The electron affinity across films that contain titanium: looking for a given value

There are 10 films that contain titanium to choose from. The target is an electron affinity of 6.3 eV, with a tolerance of 0.1 eV. The candidates are calculated one after another with LDA+U in SIESTA 5.4.2. Before these calculations, all structures were relaxed with PBEsol. We begin with known values. The following table gives the band gap of each candidate from earlier calculations.

<table>
<tr><th>candidate</th><th>crystal structure</th><th>film</th><th>band gap (eV)</th></tr>
<tr><td>Sr2ZrTiO6(100)</td><td>I4/m</td><td>11.2 Å</td><td>3.26</td></tr>
<tr><td>ZrTiO4(100)</td><td>Pmma</td><td>5.8 Å</td><td>2.52</td></tr>
<tr><td>TiSiO4(100)</td><td>Cmmm</td><td>9.4 Å</td><td>0.98</td></tr>
<tr><td>TiGeO4(010)</td><td>Cmmm</td><td>12.9 Å</td><td>1.58</td></tr>
<tr><td>MgTi2O5(001)</td><td>Cmcm</td><td>15.0 Å</td><td>2.59</td></tr>
<tr><td>TiO2(10-11)</td><td>P3_121</td><td>7.8 Å</td><td>3.74</td></tr>
<tr><td>MgTiO3(11-20)</td><td>R-3</td><td>5.1 Å</td><td>3.45</td></tr>
<tr><td>Sr2HfTiO6(100)</td><td>I4/m</td><td>11.2 Å</td><td>3.27</td></tr>
<tr><td>Ti2O3(100)</td><td>Pnma</td><td>3.9 Å</td><td>0.48</td></tr>
<tr><td>HfTiO4(110)</td><td>Pmc2_1</td><td>3.6 Å</td><td>4.07</td></tr>
</table>

We use a trend to guide the search. For films that contain titanium, earlier results link a larger band gap to a smaller electron affinity in most cases. For the first run, I chose TiSiO4(100). Its calculated electron affinity is 6.9 eV. The value lies above the target. A crystal with a larger band gap is therefore next. This is TiGeO4(010), at 1.58 eV. The result is 6.3 eV. The result lies within the tolerance. This crystal is the answer, found after two runs.